Screening of crystals that contain zinc by density

The task is to identify which of 11 crystals that contain zinc reaches a density of 7.9 g/cm³ within 0.2 g/cm³. Calculations with MACE-MPA-0 in MACE treat one candidate at a time.

The table below lists each candidate together with its mean atomic mass, which is known beforehand.

| candidate | mean atomic mass (u) |
|---|---|
| Mg2Zn3CdO6 (Pmmm) | 37.8 |
| Zn3CdHg2O6 (Cm) | 67.1 |
| TiZnCo6C2 (P4/mmm) | 49.1 |
| Mn2ZnNi4Ge (C2/m) | 60.3 |
| Ca3ZnO4 (Cmmm) | 31.2 |
| ZnSnO3 (Cm) | 46.4 |
| Mg2ZnCuO4 (P4/mmm) | 30.2 |
| Zn3HgSe2S2 (Amm2) | 77.3 |
| MgZn2SnO4 (P3m1) | 42.2 |
| Zn4Ge3SnO12 (Cm) | 39.5 |
| Mg3Zn4CdO8 (P3m1) | 35.9 |

Within crystals that contain zinc, earlier results link a higher mean atomic mass to a higher density in most cases. The candidates are chosen accordingly.

Starting with Mg2Zn3CdO6, the density is found to be 5.9 g/cm³. This result is too low, so the next candidate has a higher mean atomic mass: TiZnCo6C2, with 49.1 u. It gives 7.8 g/cm³. This crystal fulfils the condition, which concludes the search.